Among 13 crystals of space group P4/mmm, I look for a mean nearest-neighbour distance of 2.479 Å within 0.040 Å. Each candidate is calculated in turn with PBEsol in VASP 6.6.1.

Each candidate's mean atomic mass is known in advance, as listed in the following table.

```
candidate   mean atomic mass (u)
SrCa                          64
CsLiPb2Br6                   103
ZnRu2Si                       74
Ba2TeSe                      120
La2In8Co                     114
Al3Ni4Cu                      47
LiCdH2                        30
LuIn2Si                      108
CaPbSe2                      101
Ce2TeS                       110
CsNaPb2Br6                   105
CsKPb2Br6                    107
Ti2NiMo                       63
```

Among crystals of space group P4/mmm, a higher mean atomic mass has mostly gone with a larger mean nearest-neighbour distance in earlier results, and I rely on this to choose among the candidates. I start with Ti2NiMo, whose mean nearest-neighbour distance comes out as 2.641 Å. The value lies above the target, so I select Al3Ni4Cu, with a lower mean atomic mass of 47 u. I find 2.459 Å. I find the target of 2.479 Å met by Al3Ni4Cu, with 2.459 Å, after two runs.